At which strain along [100] under uniaxial stress does the mean nearest-neighbour distance of YAl2Ga4InN8 (Pm) reach 1.948 Å, within 0.001 Å? This is determined by calculations with PBEsol in VASP 6.6.1. Calculations can be carried out at -2.4, -1.2, 0, +1.2 and +2.4 % and at no other settings.

At 0 %, 1.944 Å is obtained.

Because stretching a crystal usually moves its atoms apart, and the value obtained so far is too low, the search was moved to +1.2 %. This run gave 1.948 Å.

This falls within the tolerance, so no further settings were tried.